Here's the question. At what biaxial strain in the plane normal to [001] does the energy above the undeformed crystal of Ta (bcc) reach 17 meV/atom, within 1 meV/atom? We answer it with r2SCAN calculations in the unnamed plane-wave code. The choices are -3, -2.5, -2, -1.5, -1 and -0.5 %. Those are the only settings we can run.

Let's begin at -1 %. We get 3 meV/atom. Right now we are too low. Here is the physics: the energy rises as the crystal is deformed further. That points to -2 %. The result is 11 meV/atom. Right direction, too small a step. Next is -2.5 %. Result: 18 meV/atom. This one is within the tolerance. So we are finished. It took three runs.